### A target band gap sought across crystals with the zinc-blende structure

Out of 10 crystals with the zinc-blende structure, the search looks for one with a band gap of 0.59 eV ± 0.10 eV. Each candidate is calculated in turn with RPBE in Elk. The geometries used here were obtained from an earlier relaxation with PBEsol.

The candidates and their known mean atomic mass are as follows.

| candidate | mean atomic mass (u) |
|---|---|
| MgSe | 52 |
| GaN | 42 |
| ZnSe | 72 |
| BN | 12 |
| AlN | 20 |
| InN | 64 |
| CdTe | 120 |
| NiSe | 69 |
| GaP | 50 |
| InAs | 95 |

Earlier results for crystals with the zinc-blende structure show that those with a higher mean atomic mass mostly have a smaller band gap. This guides the choice of the next candidate.

AlN is taken first. Its band gap comes out as 3.36 eV.

As the result exceeds the target, the next candidate should have a higher mean atomic mass. ZnSe, with 72 u, yields 1.51 eV.

A straight line through the last two results puts the target at a mean atomic mass of about 98 u. Of the remaining candidates, InAs comes nearest (95 u) and gives 0.00 eV.

The search ended without a match. Taken together, the results so far and the search rule place the wanted crystal at a mean atomic mass between 72 u and 95 u, but none of the untried candidates falls in that range. The closest result was that of InAs, at 0.00 eV.